Calculations with PET-OMat-S in UPET are made one candidate at a time, to find which of 9 crystals of space group Pmm2 that contain nitrogen has a maximum zone-centre phonon frequency without LO shift of 332.86 cm⁻¹, within 5.00 cm⁻¹.

Earlier calculations already give the bulk modulus of each candidate, as the table shows.

```
candidate   bulk modulus (GPa)
In4Sb2PN                  51.9
TaMoN2                   353.8
TiTa2NbN4                310.3
NbMoN2                   340.7
AlGaPN                   110.7
VMoN2                    355.9
HfTa2NbN4                306.9
TaNb3As2N2               219.0
Hf3Nb5N8                 295.3
```

A useful pattern holds for crystals of space group Pmm2 that contain nitrogen in earlier results: a higher bulk modulus mostly comes with a higher maximum zone-centre phonon frequency without LO shift.

To begin, TiTa2NbN4 is calculated. Its maximum zone-centre phonon frequency without LO shift is 631.02 cm⁻¹.

Too high, then. Next is In4Sb2PN, whose bulk modulus of 51.9 GPa is lower, and it yields 334.12 cm⁻¹.

This crystal fits, and the search ends here.